Finding a crystal with a wanted band gap among crystals that contain zinc

Here we look for a crystal with a band gap of 0.649 eV, within 0.090 eV, among 11 crystals that contain zinc. One candidate at a time is calculated with AM05 using SIESTA. Earlier calculations give the mean nearest-neighbour distance of each candidate, listed in the table below.

| candidate | structure | mean nearest-neighbour distance (Å) |
|---|---|---|
| MgZn5Cd2O8 | Pm | 1.991 |
| LiZnN | half-Heusler | 2.108 |
| MgZn3O4 | I-42m | 1.979 |
| ZnBeO2 | P3m1 | 1.727 |
| ZnAu | R-3m | 2.721 |
| ZnSnSb2 | I-42d | 2.704 |
| ZnO | wurtzite | 1.971 |
| ZnAl3 | Cu3Au type | 2.791 |
| Mg2ZnCdO4 | P4/mmm | 2.206 |
| Ca3ZnF8 | Cmmm | 2.262 |
| ZnCdSe2 | R3m | 2.516 |

For crystals that contain zinc, earlier results show a common pattern: when the mean nearest-neighbour distance is larger, the band gap is mostly smaller. Let's use that to pick candidates.

First on the list is ZnBeO2, which gives a band gap of 2.259 eV. The value lies above the target. A crystal with a larger mean nearest-neighbour distance is therefore next: LiZnN, whose mean nearest-neighbour distance is 2.108 Å. It gives 0.692 eV. Here we have found the crystal we wanted, after two runs.